The question here is which of 10 crystals that contain niobium has an effective electron mass of 1.01 mₑ, within 0.06 mₑ. The effective electron mass is calculated with PBE in CP2K, one candidate at a time. The atomic positions and cell shapes were taken from a prior relaxation with r2SCAN.

The table below lists the band gap of each candidate, taken from earlier calculations.

| candidate | structure | band gap (eV) |
|---|---|---|
| Sr2NbBiO6 | Amm2 | 3.34 |
| TaNbAl2O8 | Cmmm | 1.53 |
| NbBiO4 | Cmmm | 1.37 |
| Ba2NbBiO6 | I4/m | 2.19 |
| Rb3NbO8 | I-42m | 2.87 |
| TaNb2AsO10 | Pm | 1.33 |
| K3NbSe4 | R3c | 1.74 |
| KNb2CuO6 | R32 | 0.30 |
| NbSi2BiO8 | I-4m2 | 0.97 |
| TaNb3Al4O16 | Immm | 1.44 |

In earlier results for crystals that contain niobium, the effective electron mass was mostly larger when the band gap was larger. The next candidate is chosen with this in mind.

1. Starting with KNb2CuO6, we obtain 0.48 mₑ.
2. The value lies below the target. The next candidate, TaNb2AsO10, has a larger band gap of 1.33 eV and yields 1.01 mₑ.

The search therefore ends with this crystal.